We looked for the thickness of a film with (001) faces at which CoIr (C2/m) has a mean nearest-neighbour distance of 2.4344 Å, to within 0.0030 Å, using PBEsol in VASP. Runs were only possible at 4.3, 8.6, 12.9 and 17.3 Å.

The first run, at 12.9 Å, gave 2.4957 Å. Because the value was too high and one run gave no direction, we made a second run at 8.6 Å. It came out at 2.4823 Å.

The change was in the right direction and not large enough, so the next run went further, to 4.3 Å, giving 2.4335 Å. This was close enough to 2.4344 Å, which ended the search after three runs.